Which strain along [001] under uniaxial stress gives AlGa2In3N6 (Cm) a volume per atom of 13.574 Å³, within 0.005 Å³, is the question here, and calculations with SevenNet-0 in SevenNet 0.13.0 settle it. Only the settings -1, -0.5, 0, +0.5 and +1 % enter the calculations, so the answer must come from among them.

At +1 %, the first calculation yields 13.674 Å³. The current result is too high, and stretching a crystal usually gives it more volume. The next run therefore uses 0 % and yields 13.626 Å³.

From the last two runs, a linear estimate gives about −1.08 %. The nearest setting we can use is −1 %, which yields 13.577 Å³. With this result inside the tolerance, the search concludes.